Among 10 crystals of three elements, I look for one whose band gap is 0.630 eV within 0.100 eV. Each candidate gets its own PBE+D3 calculation in CP2K.

Below, each candidate is listed with its mean atomic mass, which I already have.

| candidate | mean atomic mass (u) |
|---|---|
| Al3SbP2 (I-4m2) | 44.11 |
| Cd2As2O7 (C2/m) | 44.24 |
| Ca3MgO4 (Pm-3m) | 26.07 |
| Al4GaAs5 (Imm2) | 55.23 |
| Cd3Te2Se (Imm2) | 111.90 |
| AgBiO2 (P6_3/mmc) | 87.21 |
| AlBN2 (P3m1) | 16.45 |
| Si3Pb3N8 (R3) | 58.42 |
| Si9Ge2C (P3m1) | 34.17 |
| MgZn5S6 (P3m1) | 45.30 |

Earlier results for crystals of three elements show that those with a higher mean atomic mass mostly have a smaller value of band gap. I use this to choose the next candidate. The first candidate is Al3SbP2, with a band gap of 1.085 eV. Above the target. A crystal with a higher mean atomic mass comes next, Al4GaAs5 with 55.23 u, giving 1.504 eV. With Al4GaAs5 the result went the wrong way, which shows that the mean atomic mass is not the only factor. I carry on. As the value exceeds the target, a candidate with a higher mean atomic mass is chosen, namely AgBiO2 (87.21 u), which yields 0.670 eV. This meets the target: AgBiO2 has 0.670 eV, found in three runs.